# Searching crystals with the rock-salt structure for a wanted mean nearest-neighbour distance

Among 12 crystals with the rock-salt structure, we looked for one with a mean nearest-neighbour distance of 2.984 Å, within 0.020 Å. The mean nearest-neighbour distance was calculated with LDA in SIESTA 5.4.2, candidate by candidate. We already had the mean atomic mass of all candidates. Here it is.

```
candidate  mean atomic mass (u)
SrSe                       83.3
CdTe                      120.0
ScGe                       58.8
HfN                        96.2
InTe                      121.2
SnS                        75.4
HgS                       116.3
PbSe                      143.1
CuI                        95.2
SnBi                      163.8
ZnS                        48.7
CdS                        72.2
```

For crystals with the rock-salt structure, earlier data linked mean atomic mass and mean nearest-neighbour distance. A higher mean atomic mass mostly came with a larger mean nearest-neighbour distance. That guided which candidate we tried. HfN was calculated first. The mean nearest-neighbour distance was 2.232 Å. That was too low. So a crystal with a higher mean atomic mass came next: SnBi, with 163.8 u. It gave 3.115 Å. The linear estimate gave a mean atomic mass of about 153.8 u. PbSe, at 143.1 u, was the nearest candidate left. Its result was 3.045 Å. A straight line through the last two results put the target at a mean atomic mass of about 125.1 u. Of the crystals left, InTe came nearest, with 121.2 u. It gave 3.064 Å. The result for InTe moved away from the target. This went against the rule of thumb. So mean atomic mass was not all that counted. The search went on. Being too high, the result pointed to a lower mean atomic mass. HgS (116.3 u) was calculated next and gave 2.705 Å. The result was below the target. We chose CdTe, whose mean atomic mass was higher at 120.0 u. It gave 2.984 Å. The crystal matched the target. We stopped here.